Thickness of a film with (110) faces required for a chosen density of states near the Fermi level in Pt (fcc)

Using GPAW at the PBE level, we searched for the thickness of a film with (110) faces giving Pt (fcc) a density of states near the Fermi level of 1.799 states/eV per atom, within 0.002 states/eV per atom. All structures were relaxed with PBEsol before these calculations. The settings open to us are limited to 4.2, 6.9, 9.7 and 12.5 Å.

The run at 9.7 Å comes out at 1.802 states/eV per atom. That is too high, and one run does not show which way to go, so we tried 4.2 Å next, which gives 2.510 states/eV per atom.

The result moved away from the target, so the next run is at 12.5 Å, in the opposite direction, giving 1.798 states/eV per atom. That meets the tolerance, and the search finishes after three runs.